## Protocol: finding a chosen maximum zone-centre phonon frequency without LO shift within a set of crystals that contain lutetium

The maximum zone-centre phonon frequency without LO shift is to be calculated with PET-OMat-S in UPET 0.3.1, one crystal at a time, until one of 13 crystals that contain lutetium is found with a value of 681 cm⁻¹, within 30 cm⁻¹.

Earlier calculations give the volume per atom for every candidate, as the following table shows.

```
candidate          structure  volume per atom (Å³)
LuFeTe3     cubic perovskite                 27.28
LuFe2B2C              I4/mmm                 10.76
LuScO3                   R3m                 13.24
LuPtSb          half-Heusler                 23.20
LuSe               rock salt                 22.38
LaLuAl2O6              I-42m                 10.59
LuFeNiO4                 R3m                 12.30
LuAl2            cubic Laves                 19.43
Lu3Te3N                P-62m                 27.03
LuW6Sn6               P6/mmm                 19.90
LuGaIn2O6              P-6m2                 13.19
LuAlO3              P6_3/mmc                 11.40
Lu2FeRuSi2             P-4m2                 17.71
```

The choice of candidates is guided by a trend seen in earlier results for crystals that contain lutetium: where the volume per atom is larger, the maximum zone-centre phonon frequency without LO shift is mostly lower.

The first candidate is LuPtSb, with a maximum zone-centre phonon frequency without LO shift of 140 cm⁻¹.

The value is too low. We move to a smaller volume per atom and take LuGaIn2O6 (13.19 Å³), which gives 657 cm⁻¹.

With this the search is complete. This crystal meets the target of 681 cm⁻¹ within the tolerance.